# Picking a crystal by its minimum direct gap among crystals that contain indium

Out of 13 crystals that contain indium, we want the one with a minimum direct gap of 0.38 eV, within 0.05 eV. Candidates are calculated in turn with r2SCAN, using VASP 6.6.1.

We already have the formation energy for all candidates from earlier calculations. Here they are.

\begin{tabular}{lr}
\hline
candidate & formation energy (eV/atom) \\
\hline
Al3Ga2In2As7 (I-4m2) & -0.4989 \\
Sc5InN6 (P4/mmm) & -1.8202 \\
Sc3InN4 (C2/c) & -1.6236 \\
Ga2In2AsP3 (Pm) & -0.3820 \\
Sc6AlInN8 (C2/m) & -1.7698 \\
AlInO3 (R3c) & -2.5639 \\
GaInCu2O4 (Imm2) & -1.4145 \\
GaInAsP (Pm) & -0.4026 \\
AlGa2InAs4 (R3m) & -0.4597 \\
LiInC (P6\_3/mmc) & 0.5888 \\
In4As3P (Amm2) & -0.3828 \\
Ba2InSbO6 (Fm-3m) & -2.4624 \\
AlGaIn2As4 (P-42m) & -0.4487 \\
\hline
\end{tabular}

Among crystals that contain indium, a higher formation energy has mostly gone with a smaller minimum direct gap in earlier results. That guides which candidate we try.

The first calculation, for Sc5InN6, gives a minimum direct gap of 0.55 eV. Too high, which points to a higher formation energy. Sc3InN4, at -1.6236 eV/atom, gives 1.52 eV. Against the rule of thumb, Sc3InN4 landed further from the target. The formation energy clearly is not the whole story, so we keep going. Since that is too high, we choose Ga2In2AsP3, with a higher formation energy of -0.3820 eV/atom, and obtain 0.65 eV. Above the target, so a higher formation energy is next: LiInC with 0.5888 eV/atom. Result: 0.35 eV. That matches the target 0.38 eV within the tolerance, so this is the crystal we wanted.